Exercise: which of 14 crystals that contain zirconium has a mean nearest-neighbour distance of 2.270 Å, within 0.030 Å? The mean nearest-neighbour distance is calculated one candidate at a time with PET-MAD-S 1.6+D3(BJ) in UPET 0.3.1.

The table lists the known mean atomic mass of every candidate.

```
candidate          structure  mean atomic mass (u)
ZrHfTi2Se8              Pmm2                 83.10
Zr2HfTiO8               Cmm2                 44.73
SrZrO3      cubic perovskite                 45.37
ZrPtSn2Se8              P2/m                 96.29
ZrTi3O8                   Cm                 30.23
Zr2SN2              P6_3/mmc                 48.50
ZrSi4GeN8                 Pm                 27.73
ZrS2                  P2_1/c                 51.78
ZrPtSi          half-Heusler                104.80
Ba2ZrHfO6             P4/mmm                 64.04
Na2ZrMoO6                 R3                 32.91
Zr2AuIrSn2               R3m                134.84
Zr3HfO8                 Cmmm                 48.35
ZrHf3Se4S4                Pm                 89.23
```

Among crystals that contain zirconium, a higher mean atomic mass mostly goes with a larger mean nearest-neighbour distance, according to earlier results. The search uses this rule.

Start with ZrS2. The result is 2.532 Å. The result exceeds the target. We therefore choose ZrSi4GeN8, whose mean atomic mass is lower (27.73 u), and obtain 1.755 Å. A straight line through the last two results puts the target at a mean atomic mass of about 43.67 u. Of the remaining candidates, Zr2HfTiO8 comes nearest (44.73 u). It gives 2.017 Å. This is too low, so a crystal with a higher mean atomic mass is tried next: Zr2SN2, whose mean atomic mass is 48.50 u. It gives 2.267 Å. The search therefore ends with this crystal.